Which of 11 point defects in crystals that contain gallium has a maximum gap near the Fermi level of 0.8 eV, within 0.1 eV? We calculate the maximum gap near the Fermi level for one candidate at a time with r2SCAN in VASP.

The table below summarizes what earlier calculations give for the distance to the site's neighbours of each candidate.

| candidate | crystal structure | defect | mean distance to neighbours (Å) |
|---|---|---|---|
| AlGa3Sb4 | Amm2 | Te-doped, cell of 32 atoms | 2.7639 |
| Y2AlGaN4 | P2/m | Ti-doped, cell of 32 atoms | 2.1676 |
| AlGa3Sb2As2 | Pmm2 | 12.5% Ge | 2.4512 |
| GaAl3N4 | Pmc2_1 | In-doped, cell of 32 atoms | 2.0976 |
| ScAlGaN3 | P3m1 | Hf-doped, cell of 24 atoms | 2.1923 |
| Ga3As2P | Cm | 16.7% Cd | 2.5710 |
| GaAlSb2 | Pm | Si-doped, cell of 24 atoms | 2.6548 |
| Al2Ga3As2P3 | Cm | Ge-doped, cell of 30 atoms | 2.4465 |
| Al2Ga2SiO8 | Cm | 6.25% N | 1.8652 |
| Al3Ga2InSb6 | P3m1 | Cd-doped, cell of 36 atoms | 2.7893 |
| Ga4GeO8 | C2/m | Sn-doped, cell of 26 atoms | 2.0871 |

For point defects in crystals that contain gallium, a larger distance to the site's neighbours has mostly gone along with a smaller maximum gap near the Fermi level in earlier results. That trend guides which candidate to try.

The first candidate is Ge-doped Al2Ga3As2P3, with a maximum gap near the Fermi level of 1.5 eV. The last result is too high, which points to a crystal with a larger distance to the site's neighbours. For Si-doped GaAlSb2, with 2.6548 Å, we get 0.3 eV. The last two results, joined by a straight line, suggest a distance to the site's neighbours of about 2.5680 Å. The closest remaining match is Ga3As2P with 16.7% Cd, with 2.5710 Å, giving 0.8 eV. This is the crystal we were looking for, so the search stops here.